Goal: among 12 crystals of space group R3m that contain phosphorus, find one with a basal-plane lattice thermal conductivity at 300 K of 40.12 W/(m K) within 1.00 W/(m K). The basal-plane lattice thermal conductivity at 300 K is computed with r2SCAN in the unnamed plane-wave code for one candidate after another. The mean atomic mass of each candidate is known in advance, as listed here.

| candidate | mean atomic mass (u) |
|---|---|
| Ga5Sb3P2 | 77.6 |
| GaIn6P7 | 69.7 |
| Ga2In5P7 | 66.5 |
| Ga5As3P2 | 63.5 |
| In5SbAsP3 | 86.4 |
| AlGaIn2P4 | 56.3 |
| Al4SbAs2P | 51.3 |
| Ga5SbAsP3 | 63.8 |
| Al2GaIn2P5 | 50.8 |
| AlIn4As2P3 | 72.9 |
| B7Sb2As2P3 | 40.1 |
| In5As3P2 | 86.1 |

Earlier results for crystals of space group R3m that contain phosphorus show that those with a higher mean atomic mass mostly have a lower basal-plane lattice thermal conductivity at 300 K. This relation guides the choice among the candidates.

For Ga5SbAsP3, the first candidate, I get 27.00 W/(m K).

Since the result is below the target, I picked a crystal with a lower mean atomic mass: Ga5As3P2, at 63.5 u. It gives 37.12 W/(m K).

The value lies below the target, which points to a lower mean atomic mass. The next candidate is AlGaIn2P4, with 56.3 u, and it yields 41.09 W/(m K).

That matches the target of 40.12 W/(m K), and the search ends after three runs.